**A search for a target mean nearest-neighbour distance of ScAg (CsCl type) by adjusting the pressure**

The question here is which pressure brings the mean nearest-neighbour distance of ScAg (CsCl type) to 2.93 Å within 0.01 Å. It is answered with PET-MAD-S 1.6 calculations in UPET. At settings other than 0, 2.5, 5, 7.5 and 10 GPa, no runs could be done.

The search begins at 10 GPa, and the result there is 2.86 Å. Up to this point the value was too low. It is known that pressure usually brings the atoms closer together, so the search moved to 7.5 GPa and obtained 2.89 Å. A straight line through the last two runs reaches the target at about 4.2 GPa. The nearest available setting is 5 GPa, which gives 2.91 Å. From a straight line through the last two runs, the target should be reached near 2.5 GPa. The run at 2.5 GPa, the nearest available setting, gives 2.93 Å. The result lies close enough to 2.93 Å to count as a match, and the search stopped here.

The following table gives every run from this section in the order of calculation.

| pressure (GPa) | mean nearest-neighbour distance (Å) |
|---|---|
| 10 | 2.86 |
| 7.5 | 2.89 |
| 5 | 2.91 |
| 2.5 | 2.93 |